## Screening of crystals of space group Cmmm for a target value of volume per atom

A crystal with a volume per atom of 11.1 Å³, within a tolerance of 0.4 Å³, is sought among 8 crystals of space group Cmmm. Calculations are performed one crystal at a time, with MACE-MPA-0 in MACE.

The table below lists the candidates together with their mean atomic mass, which is available beforehand.

```
candidate   mean atomic mass (u)
Co2Ni5Pt                    75.8
Co2IrRuSi8                  53.0
BiPSe2O2                    71.6
Mg3HgO4                     42.2
HfNb3S8                     59.5
SiGeO4                      27.5
Mg5CdO6                     27.5
CrSnO4                      39.1
```

For crystals of space group Cmmm, earlier results indicate that the volume per atom is mostly larger where the mean atomic mass is higher. The candidates are chosen on this basis.

1. The search begins with SiGeO4, giving 8.9 Å³.
2. Being below the target, the result points to a higher mean atomic mass. For CrSnO4 (mean atomic mass 39.1 u), the calculation gave 11.3 Å³.

The search concludes with CrSnO4, for which 11.3 Å³ is obtained, within tolerance of the target.